The task is to find, among 13 crystals that contain silicon, one with a density of 3.47 g/cm³, give or take 0.30 g/cm³. Each candidate is calculated in turn with r2SCAN in VASP 6.6.1. The following table lists the known mean atomic mass of each candidate:

```
candidate         structure  mean atomic mass (u)
SiGePb2O8               I-4                    54
PdSiAs         half-Heusler                    70
CaFeSi2O6              C2/c                    25
Si2Ge5C5                 Pm                    40
ZrTi2VSi6Ge2             C2                    46
Sr6Si2SO               C2/m                    63
VW3Si7Ge                 Cm                    73
Y12SiO20                I23                    43
CoNiPd2Si8             Pmmm                    46
Nb5Si3             P6_3/mcm                    69
Nb3Pt3Si2GeSn            Pm                   111
SiCO4                 F-43m                    17
HfSi2GeS8              P3m1                    47
```

Past calculations on crystals that contain silicon point to a trend. A higher mean atomic mass mostly comes with a higher density. This guides the choice of candidates. Starting with ZrTi2VSi6Ge2, we get 5.19 g/cm³. The result is too high. The next pick is CaFeSi2O6, with a lower mean atomic mass of 25 u. It returns 3.67 g/cm³. This crystal is the one the search was looking for.